## Finding the share of Rb replaced by K that gives Rb4SeS4 (P-43m) a chosen maximum zone-centre vibration frequency

Our task is to find the share of Rb replaced by K that brings the maximum zone-centre vibration frequency of Rb4SeS4 (P-43m) to 293.16 cm⁻¹, within 0.60 cm⁻¹. Each trial is a calculation with MACE-MPA-0, run in MACE 0.3.16. The choice is restricted. Runs are possible at 25, 50, 75 and 100 %, and not at values in between.

The first run, at 50 %, gives 294.60 cm⁻¹.

We are above the target so far. To learn which way to go, we calculate at 25 % as well, which gives 297.93 cm⁻¹.

We moved in the wrong direction. So the next run goes to the other side, to 75 %, which gives 292.98 cm⁻¹.

That is close enough to 293.16 cm⁻¹, and we can stop here.

Here are all the runs from this text, set out in order. The first row is the first run made.

| share replaced (%) | max. vibration at Γ (cm⁻¹) |
|---|---|
| 50 | 294.60 |
| 25 | 297.93 |
| 75 | 292.98 |